Share of Sb replaced by Bi and the Poisson's ratio of VFeSb (half-Heusler)

We seek the share of Sb replaced by Bi at which VFeSb (half-Heusler) has a Poisson's ratio of 0.3272, within 0.0030. The answer comes from r2SCAN calculations in the unnamed code. The available settings are 0, 25, 50, 75 and 100 %. No others can be used.

We start at 25 %. The result is 0.3437. This value is too high. With only one run, the direction is open. A second run at 50 % gives 0.3624. Drawing a straight line through the last two results gives about 3 %. The run at 0 %, the nearest setting, yields 0.3270. The result lies within the tolerance. No further runs are needed.